At which biaxial strain in its plane does the electron affinity of TlI (single layer) reach 2.300 eV, within 0.005 eV? We answer this with r2SCAN calculations in VASP. Calculations are available only at 0, +0.5, +1 and +2 %.

The run at 0 % returns 2.279 eV. Since the first run used an end setting and fell short, the remaining candidates lie on one side only. The next run, at +0.5 %, gives 2.302 eV. The target is reached at +0.5 %, with 2.302 eV. Interpolated, the setting for exactly 2.300 eV is about +0.457 %.